## Tuning the volume per atom of Li2SiO3 (Cmc2_1) by biaxial strain in the (001) plane

For Li2SiO3 (Cmc2_1), the biaxial strain in the (001) plane is adjusted until the calculated volume per atom lies within 0.03 Å³ of 9.45 Å³. All runs use rev-vdW-DF2 in CP2K. Only the settings -3.6, -2.4, -1.2 and 0 % can be computed.

The search begins at 0 %, where the value obtained is 9.96 Å³.

The setting -2.4 % is chosen next, since the value so far is too high and stretching a crystal usually gives it more volume. The calculation at -2.4 % gives 9.63 Å³.

A straight line through the last two runs reaches the target at about -3.7 %. The nearest available setting is -3.6 %, which gives 9.46 Å³.

The deviation from 9.45 Å³ is within the tolerance. The search is complete after three runs.